A search through crystals of space group Pm for a specific volume per atom

We have 13 crystals of space group Pm and want the one whose volume per atom is 30.86 Å³, give or take 0.70 Å³. Each candidate is calculated separately with PBE in VASP. The table below gives the known mean atomic mass of each candidate.

| candidate | mean atomic mass (u) |
|---|---|
| Hf2TaNiSi4 | 89 |
| Al5GaAs5P | 51 |
| Mg3CdCu2Te6 | 90 |
| AlGaSbP | 62 |
| AlGa3In2N6 | 46 |
| Ba2ZnCdSe2O2 | 80 |
| TiNb3Ru5W | 102 |
| PdIr3Ge4 | 122 |
| Er2V3Cu9P7 | 61 |
| AlInBiAs | 106 |
| Nb2Ni2Si3Ge | 58 |
| Si3Ge2SnC2 | 47 |
| Hg8Te3Se2S3 | 140 |

What helps in picking candidates is that, for crystals of space group Pm, earlier results mostly pair a higher mean atomic mass with a larger volume per atom. Starting with Nb2Ni2Si3Ge, the result is 14.46 Å³. That is too low, so the next candidate should have a higher mean atomic mass: PdIr3Ge4, with 122 u. It gives 16.13 Å³. The result is below the target, so I moved to a crystal with a higher mean atomic mass, namely Hg8Te3Se2S3 (140 u). That gives 31.53 Å³. Hg8Te3Se2S3 gives 31.53 Å³, which meets the target of 30.86 Å³, in three runs.